Which of these 11 crystals of two elements has a basal-plane Drude plasma energy of 7.848 eV, within 0.200 eV? We'll check them one by one, using PBE in Quantum ESPRESSO.

Earlier calculations gave the Fermi velocity for every candidate. The table lists them.

```
candidate  structure  mean Fermi velocity (×10⁵ m/s)
FePt          P4/mmm                            5.01
RhRu           P-3m1                            4.33
VNi3          I4/mmm                            2.63
ScCu2         I4/mmm                            4.96
CoCu         WC type                            3.23
AlRu       CsCl type                            5.44
AlCu          P4/mmm                            9.43
ZrN        rock salt                           10.07
Ca2N            R-3m                            4.62
Al3Cu           R-3m                           10.17
Pd2Si         I4/mmm                            7.17
```

Earlier results for crystals of two elements show a pattern. Those with a higher Fermi velocity mostly have a higher basal-plane Drude plasma energy. We use that to pick the next candidate. The first run is ZrN, and it gives 8.672 eV. The value is too high, so we move to a lower Fermi velocity. We take AlCu (9.43 ×10⁵ m/s) and get 7.795 eV. That is close enough to 7.848 eV. We are done after two runs.